# NbReS4 (single layer): adjusting biaxial strain in its plane to reach a set maximum zone-centre phonon frequency without LO shift

This search aimed to find the biaxial strain in its plane that brings the maximum zone-centre phonon frequency without LO shift of NbReS4 (single layer) to 446.30 cm⁻¹, within 1.00 cm⁻¹. All runs used PBEsol in VASP. Only the settings 0, +1.2, +2.4 and +4.8 % were available for the runs.

The first run, at 0 %, gave 452.16 cm⁻¹. After the first run at the end of the range gave too high a value, the only settings left were on one side of it. We ran +2.4 % next. The result was 438.72 cm⁻¹. A straight line through the last two runs reached the target at about +1.0 %. The nearest available setting was +1.2 %, which gave 445.76 cm⁻¹. This was close enough to 446.30 cm⁻¹, which ended the search after three runs.